**Screening crystals of the Cu3Au type by density**

To find which of 15 crystals of the Cu3Au type comes within 0.30 g/cm³ of a density of 10.66 g/cm³, I ran PBEsol in VASP for one candidate at a time. The candidates and their known mean atomic masses are as follows.

| candidate | mean atomic mass (u) |
|---|---|
| GdPd3 | 119.13 |
| EuPb3 | 193.39 |
| NaBi3 | 162.48 |
| MgNb3 | 75.76 |
| La3Ce | 139.21 |
| CaIn3 | 96.13 |
| YSn3 | 111.26 |
| Ca3Pb | 81.86 |
| MnBe3 | 20.49 |
| Ir3Ru | 169.43 |
| ZnCu3 | 64.00 |
| Mn3Si | 48.22 |
| ScRh3 | 88.42 |
| YPb3 | 177.63 |
| CrRh3 | 90.18 |

The choice of candidates rests on earlier results for crystals of the Cu3Au type: those with a higher mean atomic mass mostly have a higher density.

1. The search begins with La3Ce, whose density is 7.48 g/cm³.
2. The value is too low, so a higher mean atomic mass is needed. YPb3, at 177.63 u, gives 10.62 g/cm³.

That meets the target of 10.66 g/cm³, and the search stops after two runs.